The goal is a mean nearest-neighbour distance of 2.3999 Å for SiGe (P6_3mc), within 0.0007 Å. We look for the biaxial strain in the (10-10) plane that gives it. The runs use PBEsol in the unnamed plane-wave code. Nothing between the listed points is computed. The available settings are -0.5, 0, +0.5 and +1 %.

We start at 0 %. The result is 2.3942 Å. The value came out too low. What we know is that stretching a crystal usually moves its atoms apart. So +1 % is the sensible next step. It gives 2.3996 Å. This is close enough to 2.3999 Å. We are done, after two runs.